## A target formation energy among crystals that contain molybdenum

We search 10 crystals that contain molybdenum for a formation energy of -0.3699 eV/atom, within 0.0600 eV/atom. Candidates are calculated one by one with PBEsol in Quantum ESPRESSO. From earlier calculations, the candidates have these volumes per atom:

```
candidate           volume per atom (Å³)
WMo2TeO12 (P4)                     13.22
W4MoN5 (P-6m2)                     10.05
MoPbO4 (I4_1/a)                    14.65
Nb2Mo2P3C (P3m1)                   13.68
MoAs (Pnma)                        15.90
W3Mo5N8 (P-3m1)                     9.88
PtMo3 (Cu3Au type)                 15.07
MoSbN (P4/nmm)                     16.61
MoSiGe (P4mm)                      14.05
MoGe2 (Pnma)                       15.48
```

Earlier results for crystals that contain molybdenum link the two properties: a larger volume per atom usually means a higher formation energy. We use this to choose.

1. Starting with W3Mo5N8, we obtain -0.5655 eV/atom.
2. The value is too low. Next comes W4MoN5, whose volume per atom is larger, at 10.05 Å³. It gives -0.3658 eV/atom.

So this crystal is the one. The search took two runs.